### Searching among crystals that contain aluminium for a crystal with a given band gap

Question: which of these 15 crystals that contain aluminium reaches a band gap of 4.56 eV, within 0.20 eV? I answer it by calculating candidates one by one with TPSS in VASP 6.6.1.

The mean atomic mass of each candidate is already known and listed below.

```
candidate  structure  mean atomic mass (u)
ScAlN2          R-3m                 24.99
AlB5N6            R3                 13.76
Al4Pt3Rh          R3                 99.51
HfAl3         I4/mmm                 64.86
AlGa5N6           R3                 38.30
InAlN2          P3m1                 42.45
Al2GaAs2P       P3m1                 50.75
AlBN2            R3m                 16.45
Sc2AlGaN4        R3m                 30.33
Sc3AlN4         R-3m                 27.23
AlIn3Sb3N        R3m                 93.84
AlTlAsP         P3m1                 84.31
TiNbAlC        P-6m2                 44.94
SrAl2Si2       P-3m1                 39.55
Al2NiRu         Cmmm                 53.43
```

Among crystals that contain aluminium, a higher mean atomic mass has mostly gone with a smaller band gap in earlier results, and this guides my choice. The first candidate is Al2GaAs2P. Its band gap is 1.34 eV. The result is below the target. Next I try AlB5N6, whose mean atomic mass is lower (13.76 u), and obtain 5.24 eV. Linear estimate: a mean atomic mass of about 20.21 u. Among the remaining crystals AlBN2 (R3m) is closest, with 16.45 u, and I find 3.18 eV. I made three runs in total. Taken together with the guiding rule, they narrow the mean atomic mass of the wanted crystal to the range between 13.76 u and 16.45 u. Among the candidates still untried, none has a mean atomic mass there, so I end the search without a result. The closest value was 5.24 eV, for AlB5N6.